Candidates for a given band gap among crystals that contain aluminium

Among 13 crystals that contain aluminium, a crystal with a band gap of 2.9 eV, within 0.1 eV, is sought. Candidates are calculated one after the other with B3LYP in VASP 6.6.1. Prior to these calculations, all structures were relaxed with PBEsol. The mean atomic mass of each candidate is already known and is listed below.

```
candidate	structure	mean atomic mass (u)
Al3InN4	Cm	31
Al2InSb3	I-4m2	89
AlGaAsP	Pmm2	51
Sc5Al3N8	Cmm2	26
AlGaInSb3	Imm2	96
Sc2AlGaS6	R3	38
AlInAs2	P-4m2	73
YAlIn2O6	R3	44
Sc2AlGaN4	P3m1	30
Al3GaInSb5	Pm	87
Al4SbAsP2	Pm	46
Al2AsP	Pmc2_1	40
Al2SbAs	P-4m2	63
```

The selection is guided by a trend seen in earlier results for crystals that contain aluminium: where the mean atomic mass is higher, the band gap is mostly smaller.

A first calculation was made for Al3InN4, giving 4.0 eV. That is too high, so the next candidate should have a higher mean atomic mass: AlGaAsP, with a mean atomic mass of 51 u. It gives 2.5 eV. A straight line through the last two results puts the target at a mean atomic mass of about 46 u. Of the remaining candidates, Al4SbAsP2 comes nearest (46 u), and it gave 1.8 eV. Contrary to the rule of thumb, Al4SbAsP2 gave a value further from the target, which shows that the mean atomic mass does not decide the matter alone. The search was then continued. Since the result was too low, Al2AsP was chosen next for its lower mean atomic mass of 40 u. A value of 3.0 eV was obtained. Since this crystal meets the target, it is taken as the result of the search, which required four runs.